The aim here is to find the biaxial strain in the (0001) plane at which the strain normal to the plane of Li16Ta2N8O (R-3) reaches 0.598 %, within 0.100 %. The calculations use MACE-MPA-0 in MACE. Calculations were possible only at -1.5, -0.75, +0.75 and +1.5 %.

Our first run is at -1.5 %, and it comes out at 1.310 %. The value so far is too high. Since a crystal that is stretched in a plane usually gets thinner across it, the next setting should lie on the side that corrects this, so we try +0.75 %, which gives -0.576 %. From the last two runs, a linear estimate gives about -0.65 %. We take the nearest available setting, -0.75 %, and obtain 0.629 %. That is close enough to the target of 0.598 %, and the search stops after three runs.